We want to find, among 14 crystals of three elements, one with a band gap of 1.9 eV give or take 0.1 eV. Each candidate is calculated in turn using VASP with SCAN. The table below lists the mean atomic mass of each candidate, which is already known.

| candidate | mean atomic mass (u) |
|---|---|
| GaAlAs2 (P-4m2) | 62 |
| KNbO3 (P4mm) | 36 |
| ZrCo2Si2 (I4/mmm) | 53 |
| LuYO3 (P2/m) | 62 |
| ScInN2 (P4/mmm) | 47 |
| Ga4SbN3 (P-43m) | 55 |
| Ni2PtSi6 (P-3m1) | 53 |
| Li2AuSn (F-43m) | 82 |
| Si2GeN4 (spinel) | 26 |
| SnSiO4 (Pmmm) | 35 |
| Zr2GaSb3 (P-4m2) | 103 |
| Ge5Sn2Pb3 (I-4m2) | 122 |
| ZrSiO4 (Pmn2_1) | 31 |
| ZnCdO2 (P3m1) | 52 |

In earlier results for crystals of three elements, the band gap was mostly smaller where the mean atomic mass was higher. We use that to pick the next candidate.

To begin, we calculate Ge5Sn2Pb3 and obtain 0.0 eV.

Below target. Going to a lower mean atomic mass, we calculate Li2AuSn (82 u) and get 0.0 eV.

That is too low, so we move to a crystal with a lower mean atomic mass: ScInN2, at 47 u. It gives 0.9 eV.

Too low, so we pick a candidate with a lower mean atomic mass. ZrSiO4 has 31 u and gives 3.1 eV.

From the last two results, a linear estimate gives a mean atomic mass of about 40 u. KNbO3, at 36 u, is the closest remaining candidate, and the calculation gives 1.9 eV.

This crystal meets the target within the tolerance. The search took five runs in total.